The task is to find which of 12 single layers has a minimum direct gap of 0.413 eV, give or take 0.050 eV. Each candidate is calculated in turn with optB86b-vdW, using VASP.

For each of the candidates, the mean nearest-neighbour distance is known from previous calculations:

| candidate | mean nearest-neighbour distance (Å) |
|---|---|
| BP | 1.85 |
| ScSbTeSe2 | 2.78 |
| SiSeS | 2.38 |
| Sc2Te2Se | 2.83 |
| WTeS | 2.53 |
| InBiTeSe2 | 2.89 |
| SbAsTeSe2 | 2.79 |
| InSbTeSe2 | 2.83 |
| GeSb2Te2Se2 | 2.87 |
| SnSe | 2.72 |
| SnS | 2.58 |
| BN | 1.45 |

Earlier results for single layers show that those with a larger mean nearest-neighbour distance mostly have a smaller minimum direct gap. This trend guides the choice among the candidates.

We start with SbAsTeSe2. Its minimum direct gap is 0.920 eV.

To bring the value down toward the target, we take InBiTeSe2, with a larger mean nearest-neighbour distance of 2.89 Å. Its result is 0.420 eV.

This result is within the tolerance, and so this crystal is the answer to the search.